The aim of this search is to find which of 10 crystals of space group Cm has a density of 3.398 g/cm³, within 0.200 g/cm³. The density is calculated for one candidate at a time with PET-OMat-S in UPET 0.3.1.

The mean atomic mass of each candidate is already known and is listed in the following table.

```
candidate,mean atomic mass (u)
Ca4LiGaAs4,53.67
W2PN3,73.45
Mg3Al3Cd,38.04
Sc2AlB5N8,17.69
Si7GeSn2C2,44.22
YAl3Ga2N6,32.78
Ge2SnTe2Se,99.69
NiIr2RuSi8,64.07
AlGa2In2P5,55.09
Al4In2P5N,42.20
```

Within crystals of space group Cm, earlier results suggest that the density is mostly higher where the mean atomic mass is higher. The candidates are chosen with this in mind.

The first candidate is Mg3Al3Cd, whose density comes out as 3.177 g/cm³. Since the value falls short of the target, the next candidate was chosen with a higher mean atomic mass. This is Al4In2P5N, at 42.20 u, and the result was 3.397 g/cm³. As this agrees with the target of 3.398 g/cm³, the crystal in question is the one sought, found after two runs.